This search goes through 16 crystals of space group P6_3/mmc to find one with a maximum zone-centre phonon frequency without LO shift of 321.4 cm⁻¹, within 20.0 cm⁻¹. The maximum zone-centre phonon frequency without LO shift is calculated with PBEsol in GPAW 26.7.0, one candidate at a time.

Here is the bulk modulus of every candidate, taken from earlier calculations:

| candidate | bulk modulus (GPa) |
|---|---|
| NaBeBi | 31.8 |
| Li3As | 36.3 |
| Li3P | 41.0 |
| BaLiAs | 38.8 |
| Cs3AgO | 8.1 |
| SiSn | 62.0 |
| RbBiTe2 | 27.5 |
| YGaO3 | 181.9 |
| CsLiS | 26.3 |
| Ti2AlB | 117.1 |
| BaLiBi | 29.8 |
| NaAuSe | 41.4 |
| Ta2Al3Ir | 198.9 |
| LaLuO3 | 140.1 |
| NaHgSb | 27.4 |
| TaC | 267.6 |

Here a trend helps: among crystals of space group P6_3/mmc, a higher bulk modulus mostly goes with a higher maximum zone-centre phonon frequency without LO shift, according to earlier results. This guides which candidate to try next.

We begin with YGaO3. Its calculated maximum zone-centre phonon frequency without LO shift is 729.6 cm⁻¹. Because the result is too high, we choose Cs3AgO, whose bulk modulus of 8.1 GPa is lower. Its result is 312.9 cm⁻¹. This is the crystal we were looking for, so the search is finished.